For OsO2 (rutile), the biaxial strain in the (001) plane is varied until the calculated basal-plane product of resistivity and mean free path equals 12.92 ×10⁻¹⁶ Ω m² within 0.10 ×10⁻¹⁶ Ω m². All runs use PBEsol in the unnamed code. Calculations are available only at the settings 0, +1, +2 and +3 %.

The initial run is made at 0 % and gives 15.26 ×10⁻¹⁶ Ω m². First run: extreme setting, value too high. Only the settings on one side remain, so +2 % comes next. Result: 13.71 ×10⁻¹⁶ Ω m². The last two results, joined by a straight line, point to about +3.0 %. Since the nearest available setting is +3 %, the next run is made there. It gives 12.92 ×10⁻¹⁶ Ω m². This meets the target of 12.92 ×10⁻¹⁶ Ω m² within the tolerance, and the search concludes after three runs.